Setting the strain normal to the plane of SnSiO4 (C2) by adjusting the biaxial strain in the (010) plane

We look for the biaxial strain in the (010) plane that brings the strain normal to the plane of SnSiO4 (C2) to -1.345 %, allowing a deviation of 0.100 %. Each run uses MACE-MPA-0+D3(BJ) in MACE. The available settings are -2.4, -1.2, +1.2 and +2.4 %, and no other values can be run.

The first run, at -2.4 %, gives 1.118 %. The value so far is too high. Since a crystal that is stretched in a plane usually gets thinner across it, the next setting to try is -1.2 %, which gives 0.561 %. From a straight line through the two latest points, the target should be near +2.9 %. At +2.4 %, the nearest possible setting, we get -1.362 %. That result is close enough to -1.345 %, and the search stops after three runs.